This memo describes a search for the biaxial strain in the (0001) plane at which ZnS (P6_3mc) has a density of 4.068 g/cm³, within 0.004 g/cm³. Each run is a calculation with Stillinger-Weber in LAMMPS. Only the settings -0.75, 0, +0.75 and +1.5 % can be used for the calculations.

We start at 0 %, which gives 4.097 g/cm³.

The value so far is too high. Since stretching a crystal usually lowers its density, the next run moves to +0.75 %, which gives 4.070 g/cm³. That is within the accepted range of the target, so the search finishes here.